**Target density of states near the Fermi level for TiS2 (sheet): a search over the share of Ti replaced by Ta**

The aim here is to find the share of Ti replaced by Ta that gives TiS2 (sheet) a density of states near the Fermi level of 0.32 states/eV per atom within 0.01 states/eV per atom. All calculations were done with PBEsol in GPAW. Only 0, 6.25, 11.11 and 25 % can be used as settings.

Starting at 6.25 %, I obtain 0.29 states/eV per atom. The first result lies below the target. To find out which way to go, I made a second run at 0 % and obtained 0.27 states/eV per atom. Drawing a straight line through the two most recent results puts the target at roughly 15.6 %. The nearest setting I can use is 11.11 %. It gives 0.32 states/eV per atom. This falls within the tolerance, which ends the search after three runs.